Which of 13 crystals that contain niobium reaches a density of states near the Fermi level of 0.434 states/eV per atom, within 0.030 states/eV per atom, is settled by calculation. With PBEsol in the unnamed code, the candidates are treated one at a time.

We begin from the mean nearest-neighbour distance of the candidates, available from earlier calculations and listed below.

```
candidate,structure,mean nearest-neighbour distance (Å)
TiNbCN,P4mm,2.153
Ta2NbRu3,P4/mmm,2.684
Ti2Nb,Cmcm,2.730
Zr2NbSi2,P4/mbm,2.578
Nb3Ru,Fm-3m,2.764
Nb3Co2Cu,P4/mmm,2.645
Nb2W,I4/mmm,2.773
ZrNb3C4,Cmmm,2.234
Ti2NbMoSi4,Pmm2,2.606
ZrNb3N4,I4/mmm,2.202
Ta2NbWMo2,Cmm2,2.745
TiNbAl2,I4/mmm,2.792
HfNbCN,P4/mmm,2.233
```

The choice is guided by what earlier results show for crystals that contain niobium: a larger mean nearest-neighbour distance usually comes with a higher density of states near the Fermi level. Starting with Ta2NbWMo2, we find a density of states near the Fermi level of 0.659 states/eV per atom. To bring the value down, we move to a smaller mean nearest-neighbour distance and take Ti2NbMoSi4, at 2.606 Å. The calculation gives 0.535 states/eV per atom. The result lies above the target. We therefore turn to a crystal with a smaller mean nearest-neighbour distance, namely Zr2NbSi2 (2.578 Å), and obtain 0.414 states/eV per atom. This crystal is therefore the one we were looking for.